This search sought the biaxial strain in the (001) plane giving CaS (rock salt) a phonon-limited electron mobility at 300 K normal to the strained plane of 64.1 cm²/(V s), within 2.0 cm²/(V s). All runs used PBEsol with Quantum ESPRESSO. For the mobility, the bands were fitted to HSE06 in VASP, and the electron–phonon couplings come from a GGA in Quantum ESPRESSO. Runs were possible only at -1.5, -0.75, 0, +0.75 and +1.5 %.

The first run, at 0 %, gave 79.0 cm²/(V s). One run above the target left the direction open, so the next was made at +0.75 %. It gave 72.5 cm²/(V s). A straight line through the two latest runs gave about +1.72 % for the target, so the next run was at +1.5 %, the closest available. It gave 64.8 cm²/(V s). This was within the tolerance, and the search for 64.1 cm²/(V s) ended after three runs.